### Selection by transverse speed of sound among crystals that contain rubidium

The search concerns which of 10 crystals that contain rubidium has a transverse speed of sound of 3.3 km/s to within 0.1 km/s. Candidates are evaluated one by one using MACE-MPA-0 in MACE 0.3.16.

For each candidate, the volume per atom obtained in earlier calculations is summarised in the table below.

| candidate | structure | volume per atom (Å³) |
|---|---|---|
| Rb2Pd3Te4 | Fddd | 32.0 |
| RbHf2AlO6 | P4/mmm | 14.6 |
| RbHf2GaO6 | P4/mmm | 14.8 |
| RbLiSO4 | P6_3 | 15.8 |
| Rb3KSeS4 | R3m | 35.1 |
| RbMgHBr2 | Pmmm | 25.2 |
| RbHf2InO6 | P4/mmm | 15.4 |
| Cs5RbBr2O2 | I4/mmm | 39.0 |
| RbLiBi2O6 | R3 | 14.9 |
| RbLaSeO | Pmm2 | 33.0 |

The choice of candidates is guided by earlier results for crystals that contain rubidium, in which those with a larger volume per atom mostly show a lower transverse speed of sound.

Calculation of the first candidate, RbLiBi2O6, gives 2.4 km/s.

Since this result is too low, a crystal with a smaller volume per atom is selected next: RbHf2AlO6, with 14.6 Å³, which gives 3.6 km/s.

The result lies above the target, and the next candidate is therefore RbHf2GaO6, whose volume per atom is larger at 14.8 Å³. A value of 3.3 km/s is obtained.

This crystal is therefore the one sought, and the search was ended after three runs.